Looking through crystals of three elements for a wanted formation energy

The task is to pick out, from 16 crystals of three elements, a crystal whose formation energy is -0.432 eV/atom within 0.090 eV/atom. Candidates are run one after another with PBEsol in Quantum ESPRESSO 7.5.

Before starting, the mean atomic mass of each crystal is available, as follows.

```
candidate          mean atomic mass (u)
AlGa5P6 (Pm)                      46.79
YScO3 (P6_3/mmc)                  36.37
Sc4Cu3Ag (Im-3m)                  59.79
Al2Ni2Cu3 (R3m)                   51.71
ScAlPd2 (Heusler)                 71.19
ScGa5N6 (Cm)                      39.80
Sr2OsH6 (Fm-3m)                   41.28
SiGeO4 (C2/m)                     27.45
CaVCl5 (C2/c)                     38.32
CsCuI3 (C222_1)                  115.43
Zr3SiO4 (Imm2)                    45.72
Sc2CO (R-3m)                      29.48
Li5ReO6 (C2/m)                    26.41
Cu2AuSn (F-43m)                  110.69
HfInAu2 (Heusler)                171.81
SrCd2Si2 (P-3m1)                  73.72
```

Earlier results for crystals of three elements show that those with a higher mean atomic mass mostly have a higher formation energy. Used this to choose the next candidate.

1. First candidate: ScGa5N6, formation energy -0.768 eV/atom.
2. Since the last result is too low, tried Al2Ni2Cu3 (a higher mean atomic mass, 51.71 u) and got -0.115 eV/atom.
3. From a linear estimate the target should lie at a mean atomic mass of about 45.93 u. The nearest candidate still untried is Zr3SiO4, at 45.72 u, which gives -2.218 eV/atom.
4. Result below target. Next candidate AlGa5P6, whose mean atomic mass of 46.79 u is higher. It gives -0.434 eV/atom.

This crystal meets the target of -0.432 eV/atom. Search ended after four runs.